**The effective electron mass of crystals of space group Pmm2 that contain nitrogen and a search for a chosen value**

This search asks which of 11 crystals of space group Pmm2 that contain nitrogen reaches an effective electron mass of 0.55 mₑ, within 0.02 mₑ. We use rev-vdW-DF2 in VASP and calculate one candidate at a time.

Earlier calculations already give the band gap of each candidate, as listed in the following table.

\begin{tabular}{lr}
\hline
candidate & band gap (eV) \\
\hline
AlB3P2N2 & 0.53 \\
SiH5CBrN2Cl2 & 1.27 \\
In3B5N8 & 0.33 \\
Al4B4PN7 & 1.50 \\
Y2GaBN4 & 0.37 \\
Ga2B2AsN3 & 1.20 \\
Al4B4AsN7 & 1.25 \\
AlB3As2N2 & 0.35 \\
AlGaB2N4 & 2.50 \\
B2PN & 1.30 \\
B2AsN & 0.55 \\
\hline
\end{tabular}

Earlier results for crystals of space group Pmm2 that contain nitrogen show that those with a larger band gap mostly have a larger effective electron mass. We used this to guide our choice of candidates.

Our first choice is AlB3As2N2, with a calculated effective electron mass of 0.48 mₑ. The result is below the target. Following the rule of thumb, we turn to a larger band gap and try B2AsN (0.55 eV), which gives 0.47 mₑ. Against the rule of thumb, B2AsN takes us further from the target. The band gap is clearly not the whole story, but the search goes on. We need to bring the value up, so the next crystal should have a larger band gap. We pick Ga2B2AsN3 (1.20 eV) and get 0.55 mₑ. This crystal is therefore the one we set out to find, with 0.55 mₑ as the target, and no further candidates needed checking.